Goal: a volume per atom of 8.26 Å³ for Al2O3 (R-3c), within 0.02 Å³, set by biaxial strain in the (0001) plane. All runs are LDA calculations in GPAW 26.7.0. Runs are possible only at -3.6, -2.4, -1.2 and 0 %.

The search begins at 0 %, with a result of 8.41 Å³. The current value is too high, and stretching a crystal usually gives it more volume. The search therefore moves to -1.2 %. The result there is 8.26 Å³. With this result inside the tolerance, the search ends. It took two runs.